In this example, the question is at which biaxial strain in the (0001) plane the strain normal to the plane of TaV4WC6 (P-6) reaches −0.691 %, within 0.080 %. To answer it, we run calculations with PBEsol in VASP. Keep in mind that runs can only be done at the following settings: -1.6, -0.8, +0.8 and +1.6 %.

As a first run, we take −0.8 %. This gives 0.415 %.

So far the value is too high. Since a crystal that is stretched in a plane usually gets thinner across it, the next setting should lie on the side this points to, so we try +0.8 %. It gives −0.362 %.

From the last two runs, a linear estimate puts the target at roughly +1.48 %. We take +1.6 %, the nearest available setting, and obtain −0.682 %.

That is within the tolerance of the target, so the search is finished.